Our goal here: a density of 4.764 g/cm³ for ReCl6 (R-3), within 0.040 g/cm³, by choosing the right pressure. All runs are done with rev-vdW-DF2 in VASP. Calculations are limited to this set: 0, 2, 4 and 6 GPa.

The first setting is 0 GPa, which gives 4.010 g/cm³.

We know that pressure raises the density. With the current value too low, that points towards 4 GPa, and the run there gives 4.594 g/cm³.

From the last two runs, a linear estimate puts the target at roughly 5.2 GPa. We run at 6 GPa, as close as we can get, and obtain 4.783 g/cm³.

The result lies within the tolerance, which completes the search.

To keep track of what was done, the runs are summarised here in the order they were made.

| pressure (GPa) | density (g/cm³) |
|---|---|
| 0 | 4.010 |
| 4 | 4.594 |
| 6 | 4.783 |